### Finding the share of In replaced by Al that gives GaIn3As3P (Pm) a chosen lattice parameter b

We ask at which share of In replaced by Al the lattice parameter b of GaIn3As3P (Pm) reaches 4.0097 Å, within 0.0100 Å, and answer with PBEsol calculations in VASP. The answer has to come from a fixed set of settings, because runs are possible only at 0, 33.3, 50, 83.3 and 100 %.

The first run, at 33.3 %, gives 4.1207 Å. The value lies above the target. A single run gives no direction, so we add a second run at 0 %, which gives 4.1896 Å.

We fit a straight line to the last two runs and read off about 87 %. The run at 83.3 %, nearest to that, gives 4.0110 Å. This result meets the target within the tolerance, and the search ends.